# Searching among crystals of space group P4/mmm for a wanted formation energy

There are 10 crystals of space group P4/mmm to choose from. The target is a formation energy of -0.6432 eV/atom, with a tolerance of 0.1000 eV/atom. The candidates are calculated one after another with r2SCAN in the unnamed plane-wave code.

The table below lists the volume per atom of each candidate. These values come from earlier calculations.

```
candidate   volume per atom (Å³)
Al5Co2Cu3                  12.32
Al5CoRu4                   12.92
Zn3InSe3S                  19.65
HfNbC2                     11.82
Hg3SnTe2S2                 25.76
Sr2HfTiO6                  12.94
Ba2ScSbO6                  13.97
Al3Co                      13.78
NiAgIr2                    14.02
Pt5Si3Ge2                  15.24
```

Earlier results for crystals of space group P4/mmm show a trend. Those with a larger volume per atom mostly have a higher formation energy. We use this to guide the choice.

The search begins with Ba2ScSbO6. Its formation energy is -2.8686 eV/atom. This result is too low. So the next candidate should have a larger volume per atom. I chose Zn3InSe3S, with a volume per atom of 19.65 Å³. It gives -0.5556 eV/atom. The target of -0.6432 eV/atom is met within the tolerance. The search over crystals took two runs.